Using HSE06 in VASP, we calculate the band gap of 15 crystals that contain silver one by one until we find a value within 0.1 eV of 1.9 eV. Keep in mind that the geometries come from an earlier relaxation with r2SCAN.

The candidates and their known mean atomic mass are listed below.

```
candidate    structure  mean atomic mass (u)
AlAgSe2           R-3m                  73.2
Mg2InAgS4        I-42m                  49.9
MgAg2GeSe4        Ama2                  78.6
Zn2AlAgSeS3         Cm                  55.1
AgBr         CsCl type                  93.9
Ag3AsS3            R3c                  70.7
Ag2HgSnTe4        Amm2                 130.7
AlGa2Ag3Se6         C2                  80.3
Al2CuAgTe4          P1                  92.0
In2AgAsSe2       I-4m2                  95.1
ZrCuAgHgS4         I-4                  73.9
InAgSe2          P-4m2                  95.2
LaAgO2            R-3m                  69.7
MgAl2AgAu2       P-3m1                  96.7
BeAg2SnSe4       I-42m                  82.4
```

Earlier results for crystals that contain silver show that those with a higher mean atomic mass mostly have a smaller band gap. We use this to guide the choice of the next candidate. The first candidate is AlGa2Ag3Se6, and its band gap comes out at 1.2 eV. Since the value is too low, the next choice is Ag3AsS3, whose mean atomic mass of 70.7 u is lower. It yields 1.9 eV. This crystal falls within the tolerance of the target, so the search ends with it.